Search among films with (11-20) faces for a given ionisation energy

Question: which of the 8 films with (11-20) faces has an ionisation energy of 5.31 eV, within 0.07 eV? The ionisation energy is calculated with PBEsol in VASP 6.6.1, one candidate at a time.

Earlier calculations give the following values of band gap for the candidates.

| candidate | crystal structure | film | band gap (eV) |
|---|---|---|---|
| Al3GaInP5(11-20) | R3m | 3.9 Å | 2.0 |
| ScAlN2(11-20) | R-3m | 6.1 Å | 1.2 |
| MgZnCdO3(11-20) | P3m1 | 5.0 Å | 1.5 |
| SrAs2O6(11-20) | P-31m | 9.8 Å | 2.7 |
| SiGe3Sn2(11-20) | P3m1 | 8.4 Å, H-capped | 0.9 |
| PbHCl(11-20) | P6_3/mmc | 3.9 Å | 1.1 |
| HgPbS2(11-20) | R3m | 6.1 Å | 1.4 |
| ZnS(11-20) | P6_3mc | 3.8 Å | 3.0 |

In earlier results for films with (11-20) faces, the ionisation energy is mostly higher where the band gap is larger. This is used to select among the candidates.

Starting with Al3GaInP5(11-20), the ionisation energy comes out as 5.83 eV.

Since the last result is too high, the next candidate has a smaller band gap: MgZnCdO3(11-20), at 1.5 eV, giving 5.64 eV.

Too high, so a crystal with a smaller band gap is next: ScAlN2(11-20), with band gap 1.2 eV. It gives 3.85 eV.

The last two results, joined by a straight line, place the target near a band gap of 1.4 eV. HgPbS2(11-20), with 1.4 eV, comes nearest and gives 5.42 eV.

No crystal found. The band gap sought lies between 1.2 eV and 1.4 eV, as follows from the results so far and the rule guiding the search. None of the remaining untried candidates has a band gap there. Closest value: 5.42 eV, for HgPbS2(11-20).